A target basal-plane Drude plasma energy among crystals that contain niobium

We have 12 crystals that contain niobium and want the one whose basal-plane Drude plasma energy is 5.28 eV, within 0.07 eV. Each candidate gets its own r2SCAN calculation in the unnamed code, one after another.

To start with, this is the Fermi velocity of each candidate from earlier calculations:

```
candidate  structure  mean Fermi velocity (×10⁵ m/s)
NbS          WC type                             5.7
TaNbN           P3m1                             6.3
NbC2          P6/mmm                             8.4
ZrNbSi          P3m1                             4.7
NbWC2          P-6m2                             3.8
NbVCN            R3m                             4.7
Nb2CN           P3m1                             3.7
Nb2Si      CdI2 type                             5.6
ZrNbSi2         R-3m                             4.0
NbAl2Ru        I-4m2                             4.1
NbVSi           P3m1                             4.8
HfNbSi2         R-3m                             4.2
```

For crystals that contain niobium, earlier results show that the Fermi velocity and the basal-plane Drude plasma energy mostly rise together, with a higher Fermi velocity going along with a higher basal-plane Drude plasma energy, and that guides the search.

The first candidate is HfNbSi2, with a basal-plane Drude plasma energy of 4.33 eV. We're below the target, so we pick NbVSi, whose Fermi velocity of 4.8 ×10⁵ m/s is higher. That gives 5.28 eV. So this is the crystal we were looking for.